The search covers 10 crystals that contain cadmium, of which one with a transverse speed of sound of 1.46 km/s, to within 0.07 km/s, is required. Each candidate is calculated individually with SevenNet-0+D3(BJ) in SevenNet.

The mean nearest-neighbour distance of each candidate is known from earlier calculations and is listed below.

| candidate | structure | mean nearest-neighbour distance (Å) |
|---|---|---|
| Cd2SiGeO6 | R3 | 1.9026 |
| Cs2CdTe2O6 | R-3m | 2.1412 |
| Cd2HgF6 | C2/m | 2.3565 |
| MgCdHg2Te4 | Pm | 2.8035 |
| CdHgTeS | P3m1 | 2.6166 |
| MgZnCd2Se4 | P3m1 | 2.5468 |
| Sc2Cd3SnO8 | Cm | 2.0926 |
| Ga2CdO4 | spinel | 2.0470 |
| Cd2HgF6 | C2/c | 2.3584 |
| CsCdCO3F | P-6m2 | 1.8525 |

For crystals that contain cadmium, earlier results suggest that a larger mean nearest-neighbour distance usually accompanies a lower transverse speed of sound, and the candidates are chosen with this in mind.

Sc2Cd3SnO8 is calculated first and gives 2.02 km/s. Since the value exceeds the target, the next candidate should have a larger mean nearest-neighbour distance. The choice falls on Cd2HgF6 (C2/c) (2.3584 Å), which gives 1.42 km/s. This crystal thus satisfies the criterion, and the search ends here.